**Searching crystals that contain tin for a wanted maximum zone-centre phonon frequency without LO shift**

Our task is to find, among 13 crystals that contain tin, a crystal whose maximum zone-centre phonon frequency without LO shift is 151 cm⁻¹, within 30 cm⁻¹. We use SevenNet-l3i5 in SevenNet and calculate one candidate after another. For every candidate, the mean atomic mass is known in advance:

| candidate | structure | mean atomic mass (u) |
|---|---|---|
| ZnCuSn2O6 | R3 | 46.23 |
| ZnSnO3 | C2/m | 46.42 |
| MoSnH2O6 | R-3 | 31.27 |
| Ni6HgSn | R-3m | 83.93 |
| CuAuSnBi | P3m1 | 147.05 |
| TiSi2SnC2 | P3m1 | 41.13 |
| Pd2Pt2GeSn | Pmmm | 132.39 |
| Ba2RuSnO6 | P4/mmm | 59.04 |
| Sr2HfSnN4 | C2/m | 66.06 |
| Al2SnPbO6 | Pmm2 | 47.59 |
| TiSnO2 | R-3m | 49.64 |
| Ca3SnO | Pm-3m | 50.99 |
| NiAuSn8 | C222 | 120.53 |

Here is a helpful pattern from earlier results: among crystals that contain tin, the maximum zone-centre phonon frequency without LO shift mostly falls as the mean atomic mass rises. So we let the mean atomic mass guide our choice.

Our first candidate, ZnSnO3, gives 648 cm⁻¹.

To bring the value down, we go to a crystal with a higher mean atomic mass: NiAuSn8, at 120.53 u. This gives 130 cm⁻¹.

This crystal meets the target of 151 cm⁻¹, so no more candidates need to be checked. In total the search took two runs.